Finding a set maximum instantaneous d-shell moment among crystals that contain platinum

The question is which of 10 crystals that contain platinum reaches a maximum instantaneous d-shell moment of 1.746 μB, within 0.070 μB. Each candidate is calculated in turn, with PBEsol+DMFT in w2dynamics 1.1.5 on the bands of Quantum ESPRESSO 7.5. The crystal structures were relaxed beforehand with PBEsol, a different method. The DMFT results are for the paramagnetic state at 600 K. The candidates and their maximum lasting d-shell moment, as known from earlier calculations, are as follows.

| candidate | max. lasting moment of a d shell (μB) |
|---|---|
| Co3Pt2 (P-3m1) | 1.2 |
| Al5Co4Pt (P4/mmm) | 0.1 |
| FePt3 (P4/mmm) | 2.9 |
| Mn3Pt (Cu3Au type) | 1.4 |
| CoPt7 (Fm-3m) | 1.9 |
| Fe2Ni2Pt5Si (P4/mmm) | 2.6 |
| CrPt3 (Cu3Au type) | 3.3 |
| CoCu3Pt4O8 (R-3m) | 0.7 |
| Co2NiPt (Amm2) | 1.1 |
| Mn3Pt (P6_3/mmc) | 0.3 |

Among crystals that contain platinum, a larger maximum lasting d-shell moment mostly goes with a larger maximum instantaneous d-shell moment, according to earlier results. We use this to choose the next candidate.

Run 1 is for CrPt3. It gives 3.634 μB.

Too high. So the next candidate has a smaller maximum lasting d-shell moment. This is CoCu3Pt4O8, at 0.7 μB. Result: 1.171 μB.

A straight line through the last two results puts the target at a maximum lasting d-shell moment of about 1.3 μB. Closest among those left is Mn3Pt (Cu3Au type) (1.4 μB), which gives 2.472 μB.

A straight line through the last two results puts the target at a maximum lasting d-shell moment of about 1.0 μB. Of the candidates left, Co2NiPt comes nearest with 1.1 μB, and it gives 1.714 μB.

The result is within the tolerance. This crystal is the answer. The search took four runs.